At which biaxial strain in the (10-10) plane does the density of GaBSbP (P3m1) come to 4.919 g/cm³, within 0.010 g/cm³? Calculations with PET-MAD-S 1.6 in UPET 0.3.1 answer this. Keep in mind that calculations are possible at -1.6, -0.8, 0, +0.8 and +1.6 % only.

A first calculation at 0 % yields 5.054 g/cm³.

So far the result is too high, and it is known that stretching a crystal usually lowers its density. The search therefore continues with +1.6 % and obtains 4.925 g/cm³. This result lies within the tolerance, and the search ends here.